The volume per atom of LaTe (rock salt) as a function of share of La replaced by Pb

For LaTe (rock salt), we search for the share of La replaced by Pb that gives a volume per atom of 35.8 Å³ within 0.1 Å³. The runs use rev-vdW-DF2 in CP2K. Calculations are available only at 0, 25, 50 and 75 %.

A first run at 0 % yields 34.1 Å³. The search began at an end of the available settings. That result falls short of the target. The next candidate is 25 %, on the only side left. It yields 34.8 Å³. Drawing a straight line through the last two results points to about 61 %. At the nearest setting, 50 %, the result is 35.3 Å³. A straight line through the last two runs reaches the target at about 75 %. The nearest available setting is 75 %. It gives 35.8 Å³. The target is reached within the tolerance. In total, four runs were made.